Which of 13 crystals that contain gallium gives a longitudinal speed of sound of 5.02 km/s? We accept results within 0.10 km/s. Calculations use MACE-MPA-0 in MACE 0.3.16, one candidate at a time. We already have mean nearest-neighbour distances for all candidates from earlier calculations. They are listed below.

```
candidate     structure  mean nearest-neighbour distance (Å)
GaIn3SbAs2P          Pm                               2.5720
GaIn2SbAs2        P-3m1                               2.8199
GaB3Sb4           P-43m                               2.3590
Al2Ga2Sb3As       P-4m2                               2.6232
AlGa2BSb4            Cm                               2.4997
Sc7Ga5Ge6O30         P1                               1.8656
GaIn2Bi2P         I-4m2                               2.6988
Al2GaInO6         P-3m1                               1.9315
ZnGaFe6            P2/m                               2.4992
Ga6Sb2AsP3           Pm                               2.4436
GaIn3Sb4           Pmm2                               2.7761
Mn3GaC            Pm-3m                               2.0926
Ga3CuP2Te2        P-4m2                               2.4676
```

In earlier results for crystals that contain gallium, candidates whose mean nearest-neighbour distance is larger mostly have a longitudinal speed of sound that is lower. We rely on this when choosing.

1. The first candidate is Al2Ga2Sb3As. Its longitudinal speed of sound comes out as 4.37 km/s.
2. The result is below the target. The next candidate should have a smaller mean nearest-neighbour distance. We take Ga3CuP2Te2, whose mean nearest-neighbour distance is 2.4676 Å, and get 4.43 km/s.
3. The value falls short. GaB3Sb4 has a smaller mean nearest-neighbour distance, namely 2.3590 Å. We calculate it and get 4.86 km/s.
4. Below target. The next choice is Al2GaInO6, with a smaller mean nearest-neighbour distance of 1.9315 Å. Its result is 7.63 km/s.
5. The result is above the target. The next candidate should have a larger mean nearest-neighbour distance. We take Mn3GaC, whose mean nearest-neighbour distance is 2.0926 Å, and get 6.31 km/s.

The mean nearest-neighbour distance range left open by the search is 2.0926 Å to 2.3590 Å. This range follows from the results so far and the rule used to pick candidates. There are no untried candidates inside it. The search therefore ends here, after five runs. Of the crystals tried, GaB3Sb4 came closest with 4.86 km/s.